We want to find the share of Cu replaced by Li at which the lattice parameter b of Cu2AuSn (Amm2) comes to 5.8363 Å, to within 0.0100 Å, and use PBEsol calculations in VASP for this purpose. It is worth keeping in mind that the runs are limited to a fixed set of settings, namely 0, 6.25, 12.5 and 25 %.

A first calculation at 25 % yields 5.8589 Å. Since the first run, made at the end of the range, gave a value that was too high, every setting that could lower it lies on the same side. We take 12.5 % next and find 5.8030 Å. The search therefore ends without a setting that reaches the target within the tolerance. The results for 12.5 % and 25 %, which sit next to each other in the range, bracket the target of 5.8363 Å, but both lie outside the tolerance. The best we can report is 25 %, with 5.8589 Å, and a linear interpolation places the target at roughly 19.9 %.